The objective was an in-plane stress of −1.10 GPa (tolerance 0.20 GPa) for K2CuAuO4 (Amm2), adjusted through the biaxial strain in the (001) plane. Runs were done in SIESTA with WC. No runs could be made outside the settings -2, -1, +1 and +2 %.

Run one was done at +2 % and gave 2.01 GPa. The last result was too high. The next setting, −1 %, was chosen on the side indicated by the fact that more stretching needs more tensile stress. It gave −1.09 GPa. This satisfied the target value, −1.10 GPa, within the tolerance. The search was stopped after two runs.